### Finding the uniaxial strain along z at which ZnSe (zinc blende) reaches a target volume per atom

For ZnSe (zinc blende), we look for the uniaxial strain along z that gives a volume per atom of 24.2 Å³ within 0.1 Å³. Each run is a calculation with PBE in the unnamed plane-wave code. Runs are available at -1.5, -0.5, 0 and +2.5 % and at no other settings.

The run at 0 % serves as a starting point and gives 23.6 Å³.

It is known that stretching a crystal usually gives it more volume. With the present value too low, the search therefore continues with +2.5 %, and the result is 24.1 Å³. This agrees with the target of 24.2 Å³ within the tolerance, which concludes the search after two runs.